Finding the pressure that sets the volume per atom of CsRbSr2I6 (P4/mmm)

We look for the pressure at which CsRbSr2I6 (P4/mmm) has a volume per atom of 50.6 Å³. A deviation of up to 0.4 Å³ is accepted. Each run is a PBEsol calculation with GPAW 26.7.0. The list of possible settings is fixed: 0, 1, 2 and 4 GPa. Runs at other settings are not possible.

Starting point: 2 GPa. This gives 45.7 Å³. The search stands at a value that is too low. It is known that pressure lowers the volume per atom. Following that, the next setting is 1 GPa. It gives 47.9 Å³. A straight line through the last two runs reaches the target at about -0.2 GPa. The nearest available setting is 0 GPa, which gives 50.8 Å³. The result falls within the tolerance. The search is done, with three runs in total.